Shear modulus as a selection criterion within crystals with the half-Heusler structure that contain iridium

Among 8 crystals with the half-Heusler structure that contain iridium, which has a shear modulus of 26.8 GPa, within 0.8 GPa? To find out, we calculated the shear modulus of one candidate at a time with PET-OMat-S in UPET. From earlier calculations, the formation energy of each candidate is known. We list these values here.

| candidate | formation energy (eV/atom) |
|---|---|
| VIrSi | -0.603 |
| PtIrSi | -0.674 |
| TaIrSn | -0.503 |
| IrMoSi | -0.273 |
| PtIrGe | -0.271 |
| TaIrGe | -0.580 |
| CuPtIr | 0.557 |
| TaIrSi | -0.714 |

The choice is guided by earlier results for crystals with the half-Heusler structure that contain iridium: those with a higher formation energy mostly have a lower shear modulus. For the first candidate, PtIrSi, the calculation yields a shear modulus of 84.6 GPa. The value lies above the target. A crystal with a higher formation energy is therefore next: CuPtIr, whose formation energy is 0.557 eV/atom. It gives 26.4 GPa. The search is complete: this is the crystal being looked for.